# Finding the shear strain between [1-100] and [0001] that gives Ru (hcp) a chosen mean nearest-neighbour distance

The question here is at which shear strain between [1-100] and [0001] the mean nearest-neighbour distance of Ru (hcp) reaches 2.673 Å, to within 0.002 Å. We answer it with GFN1-xTB calculations in tblite. Only a fixed set of settings is available for the runs, namely 0, +1.12, +2.25 and +3.38 %.

Our first calculation is at 0 %. The result is 2.686 Å. We started at the edge of the range of settings. That result was too high, which left only the settings on one side as candidates. Of these, +1.12 % came next, with a result of 2.672 Å. That is close enough to the target of 2.673 Å, and no further runs were needed. In total the search took two runs.